We looked for the share of Ba replaced by Sr that brings the Poisson's ratio of Ba (bcc) to 0.253 (tolerance 0.003), calculating with PBEsol in GPAW 26.7.0. Only 0, 25, 50, 75 and 100 % can be used as settings for the runs.

At 75 % the result is 0.269. The value is above the target. With only one point the direction is unclear, so a second run at 25 % was made, giving 0.248. The target is enclosed by 25 % and 75 %. A run at 50 %, between them, yields 0.262. The target of 0.253 is bracketed by 25 % and 50 %, which sit next to each other among the settings. Neither result is within the tolerance. 25 % is the nearer, at 0.248, and a straight line between the two reaches the target at about 34 %.